# Adjusting the biaxial strain in the (0001) plane to reach a set volume per atom in Zn3SeS2 (P3m1)

At which biaxial strain in the (0001) plane does the volume per atom of Zn3SeS2 (P3m1) come to 19.525 Å³, within 0.090 Å³? This was determined from PET-MAD-S 1.6 calculations performed in UPET. Runs are available at -4.5, -3, -1.5 and 0 % and at no other settings.

We began at 0 %, which yielded 20.621 Å³.

It is known that stretching a crystal usually gives it more volume. With the current value too high, the search moved to -1.5 %, where the result was 20.192 Å³.

A straight line through the last two points reaches the target at about -3.8 %. The nearest available setting is -4.5 %, which gave 19.342 Å³.

As the target lies between the values at -4.5 % and -1.5 %, a calculation at -3 % followed. This gave 19.767 Å³.

No setting met the tolerance. The target of 19.525 Å³ lies between the results for -4.5 % and -3 %, which are neighbouring settings, but neither result is close enough. The nearer of the two is -4.5 %, with 19.342 Å³, and linear interpolation between them places the target at about -3.9 %.